For AlNi (CsCl type), we look for the share of Ni replaced by Pt that brings the bulk modulus to 194.3 GPa, allowing a tolerance of 1.0 GPa. Each run is a calculation with PBEsol in VASP 6.6.1. We should keep in mind that runs can only be made at the following settings: 0, 25, 50, 75 and 100 %.

We begin at 100 % and obtain 202.0 GPa. With the first run at one end of the range and its value too high, there is only one direction left to search. 75 % comes next and yields 193.8 GPa.

That meets the tolerance, and we can stop after two runs. An interpolation between the runs places exactly 194.3 GPa at roughly 76.5 %.